Which of the 8 crystals of space group I4_1md reaches a c-axis Drude plasma energy of 3.18 eV, within 0.10 eV, follows from calculations with r2SCAN in the unnamed plane-wave code, run for one candidate at a time. For each candidate, the volume per atom is already known from earlier calculations:

| candidate | volume per atom (Å³) |
|---|---|
| TiMoC | 12.901 |
| TiMoN | 11.967 |
| WMoC | 12.296 |
| VMoN | 11.108 |
| TiMoSi | 16.175 |
| TiWN | 11.889 |
| WMoN | 11.988 |
| ZrMoC | 14.812 |

In earlier results for crystals of space group I4_1md, the c-axis Drude plasma energy is mostly lower when the volume per atom is larger. The candidates are chosen with this in mind.

1. TiMoN comes first and gives 2.56 eV.
2. That is too low, so the next candidate has a smaller volume per atom: VMoN, with a volume per atom of 11.108 Å³. It gives 3.31 eV.
3. Too high. A candidate with a larger volume per atom follows, namely TiWN at 11.889 Å³, and yields 3.16 eV.

This crystal meets the target of 3.18 eV, so no further candidate follows.